Search for Ru2BiAsO6 (R3): at what pressure is the lattice parameter c equal to 12.64 Å, within 0.03 Å? Each run is a PBEsol calculation in VASP 6.6.1. Runs are available only at 0, 3, 6 and 12 GPa.

The first run is at 6 GPa. It gives 12.29 Å.

Current value: too low. It is known that pressure usually shortens the lattice parameters. That points to 3 GPa, which gives 12.45 Å.

A straight line through the last two runs reaches the target at about −0.6 GPa. The nearest setting available is 0 GPa. It gives 12.64 Å.

This meets the target of 12.64 Å. No further runs.